Search for the pressure that gives GaInTeSe (P2/m) a target lattice parameter b

At which pressure does the lattice parameter b of GaInTeSe (P2/m) come to 4.2135 Å, within 0.0040 Å? Calculations with PBE, run in VASP 6.6.1, are used to answer this. Calculations are possible at 0, 1, 2 and 3 GPa and at no other setting.

First, 0 GPa is tried, giving 4.2410 Å. So far the result is too high. It is known that pressure usually shortens the lattice parameters. The next setting was therefore 2 GPa, which gave 4.2227 Å. The last two runs, joined by a straight line, point to about 3.0 GPa. At 3 GPa, the nearest available, 4.2011 Å is obtained. The search ends without a match. Between 2 GPa and 3 GPa, which are adjacent settings, the target of 4.2135 Å is crossed, but neither result is within the tolerance. Closest: 2 GPa, giving 4.2227 Å. By linear interpolation, the target would be reached at about 2.4 GPa.